We want to find the pressure at which the lattice parameter c of Hf2Ti2C3N (R3m) reaches 30.7690 Å, within 0.0200 Å. To answer this, we run calculations with PBE in VASP. Our runs are limited to the settings 0, 3, 6 and 12 GPa.

The first run, at 12 GPa, gives 30.4166 Å. So far the result is too low. We know that pressure usually shortens the lattice parameters. This points to 3 GPa, which yields 30.7552 Å. The result falls within the tolerance, so no further run is needed.